At which biaxial strain in the (001) plane does the mean nearest-neighbour distance of MgAg3 (Cu3Au type) reach 2.833 Å, within 0.003 Å? Calculations with WC in SIESTA answer this. Runs are possible only at -2.4, -1.6, -0.8 and 0 %.

The search starts at 0 % with a result of 2.900 Å. With the value too high, the search moves toward -0.8 % because stretching a crystal usually moves its atoms apart. That run gives 2.877 Å.

A straight line through the last two runs reaches the target at about -2.33 %. The nearest available setting, -2.4 %, gives 2.831 Å. The result lies within the tolerance of the target, and the search stops after three runs.